Searching crystals of two elements for a target shear modulus

Which of 14 crystals of two elements has a shear modulus of 56 GPa, within 4 GPa? We calculate the shear modulus for one candidate at a time with PET-OMAD-S in UPET 0.3.1. Previous calculations provide the mean nearest-neighbour distance of each candidate. The table lists them.

| candidate | mean nearest-neighbour distance (Å) |
|---|---|
| GaN (P4_2/mnm) | 1.9173 |
| TiO2 (I4_1/amd) | 1.9264 |
| AgAu3 (Cu3Au type) | 2.8774 |
| LaPb3 (Cu3Au type) | 3.4684 |
| Mg2Ge (antifluorite) | 2.7535 |
| PdAs2 (Pa-3) | 2.4575 |
| OsRe7 (P-6m2) | 2.7195 |
| Nb3W (Fm-3m) | 2.8060 |
| Sc5Nb (Pmm2) | 2.8991 |
| GaSb (zinc blende) | 2.6457 |
| Li3Cu (Cu3Au type) | 2.7612 |
| Si5Sn3 (P-4m2) | 2.5126 |
| YN (rock salt) | 2.4275 |
| NbW6 (C2/m) | 2.7242 |

Among crystals of two elements, a larger mean nearest-neighbour distance has mostly gone with a lower shear modulus in earlier results. The search uses this to choose candidates.

The search begins with YN, which gives 121 GPa. The result exceeds the target. We pick a crystal with a larger mean nearest-neighbour distance, AgAu3 at 2.8774 Å, and obtain 28 GPa. A straight line through the last two results puts the target at a mean nearest-neighbour distance of about 2.7419 Å. Of those left, Mg2Ge comes nearest (2.7535 Å), and it gives 35 GPa. Drawing a straight line through the last two results gives a mean nearest-neighbour distance of about 2.3818 Å for the target. Next, then, is PdAs2 (2.4575 Å), with 55 GPa. The calculation for PdAs2 gives 55 GPa, which meets the target. In total the search needed four runs.